This search runs through 10 crystals of space group Imm2 one at a time, calculating the electronic permittivity with PBE in the unnamed plane-wave code, until one gives 9.679 within 0.300.

The table lists the band gap of every candidate, taken from earlier calculations.

| candidate | band gap (eV) |
|---|---|
| Zr3Si3N8 | 0.981 |
| YScInN3 | 1.198 |
| CsGaBrF2 | 3.160 |
| AlGa2P3 | 1.680 |
| Si3Ge3N8 | 2.106 |
| Al3As2P | 1.477 |
| K2NaLiAu4S4 | 2.131 |
| Al2InAs2P | 1.305 |
| CsInBrF2 | 2.941 |
| CsAlBrF2 | 2.888 |

Among crystals of space group Imm2, a larger band gap has mostly gone with a lower electronic permittivity in earlier results. The search uses this as a guide.

The search starts with K2NaLiAu4S4, which gives 4.664. The value is too low. The candidate YScInN3 has a smaller band gap, 1.198 eV, and its result is 9.572. This crystal is the one sought, and the search stops after two runs.